Target: a mean nearest-neighbour distance of 2.444 Å, within 0.030 Å, among 10 crystals of space group Amm2 that contain phosphorus. Each candidate is calculated with SevenNet-l3i5 in SevenNet, one after the other.

For all candidates, the mean atomic mass is known beforehand:

```json
[
  {"candidate": "Al4As3P", "mean atomic mass (u)": 45.46},
  {"candidate": "In4As3P", "mean atomic mass (u)": 89.38},
  {"candidate": "B4BiP3", "mean atomic mass (u)": 43.14},
  {"candidate": "B4SbP3", "mean atomic mass (u)": 32.24},
  {"candidate": "Ga4As3P", "mean atomic mass (u)": 66.83},
  {"candidate": "Al2In2As3P", "mean atomic mass (u)": 67.42},
  {"candidate": "In4Sb3P", "mean atomic mass (u)": 106.94},
  {"candidate": "In3BiAs3P", "mean atomic mass (u)": 101.15},
  {"candidate": "AlIn3As3P", "mean atomic mass (u)": 78.40},
  {"candidate": "B4AsP3", "mean atomic mass (u)": 26.39}
]
```

The choice of candidate follows a trend from earlier results for crystals of space group Amm2 that contain phosphorus: where the mean atomic mass is higher, the mean nearest-neighbour distance is mostly larger as well.

First calculated is In3BiAs3P. Its mean nearest-neighbour distance comes out as 2.681 Å.

The result is too high, so the next candidate has a lower mean atomic mass: AlIn3As3P, with 78.40 u. It gives 2.539 Å.

Linear estimate from the last two results: a mean atomic mass of about 63.18 u. Nearest candidate left: Ga4As3P, with 66.83 u, giving 2.433 Å.

The value meets the target 2.444 Å within the tolerance, so this crystal is the result of the search.